## Adjustment of share of Zn replaced by Mg to reach the required mean nearest-neighbour distance of ZnCdTe2 (P3m1)

Objective: find the share of Zn replaced by Mg at which the mean nearest-neighbour distance of ZnCdTe2 (P3m1) reaches 2.729 Å, within 0.006 Å. Method: PBEsol calculations in VASP. Calculations can be carried out for 0, 33.3, 66.7 and 100 % only, and at no other setting.

Run 1 at 0 %: 2.679 Å. The first run used an end setting of the range and the result was too low. Only settings on one side remain. The next run uses 66.7 %, which gives 2.732 Å. This is within tolerance of the target, and the search ends.